Suppose a volume per atom of 29.16 Å³ is required, within 0.30 Å³. Which of 10 crystals that contain zinc provides it? We calculate candidates one at a time, using VASP 6.6.1 with r2SCAN.

Already available for each candidate is its mean atomic mass, as listed here.

| candidate | mean atomic mass (u) |
|---|---|
| Zn8TeSe3S4 (P3m1) | 63.5 |
| ZnCdHg3Te4Se (Cm) | 136.9 |
| Zn2GeSnAs4 (I-4) | 77.7 |
| Zn4PbSe2S3 (I4mm) | 72.3 |
| ZnSe (P6_3/mmc) | 72.2 |
| Zn3SeS2 (P3m1) | 56.5 |
| ZnSn2Te3 (P-3m1) | 114.3 |
| ZnHgTeS (Pmm2) | 106.4 |
| Ba2ZnReO6 (Fm-3m) | 62.2 |
| Zn3HgTe2S2 (P3m1) | 89.5 |

Among crystals that contain zinc, earlier results show that the volume per atom is mostly larger where the mean atomic mass is higher. This rule guides the search.

Starting with Zn4PbSe2S3, the calculation gives a volume per atom of 20.68 Å³. Too low, then. Next is ZnSn2Te3, whose mean atomic mass of 114.3 u is higher, and it yields 29.18 Å³. With this crystal the search ends after two runs.